Calculations with LDA, run in CP2K, are used to find the share of Al replaced by Ga that brings the volume per atom of Al2AsP (Pmn2_1) to 21.09 Å³, allowing 0.01 Å³ either way. The calculations can only be run at a fixed set of settings, however: 0, 25, 50, 75 and 100 %.

At 50 %, the starting point, the result is 21.03 Å³. The value falls short of the target. With only one point, the direction is not yet clear, so we try 75 % next, which yields 20.98 Å³. The linear estimate from the two latest runs is about 20 %. Running at 25 %, the nearest possible setting, gives 21.09 Å³. The run at 25 %, with 21.09 Å³, meets the target, so we can stop after three runs.